# Finding the biaxial strain in the (111) plane at which CaMgGe (half-Heusler) reaches a given band gap

The task is to determine the biaxial strain in the (111) plane that brings the band gap of CaMgGe (half-Heusler) to 1.113 eV, allowing a deviation of 0.004 eV. Each run is an HSE06@PBE calculation in GPAW. The geometries used here come from an earlier relaxation with PBEsol. Consider only -3, -2, -1 and 0 %, since runs at any other setting are not possible here.

At -2 %, the calculation yields 1.081 eV. Since the value is too low and one run does not fix the direction, a second point is taken at 0 %. It gives 1.136 eV. From the last two runs, a linear estimate gives -0.8 %. The run at the nearest setting, -1 %, yields 1.111 eV. Since this agrees with the target 1.113 eV within the tolerance, the search stops here.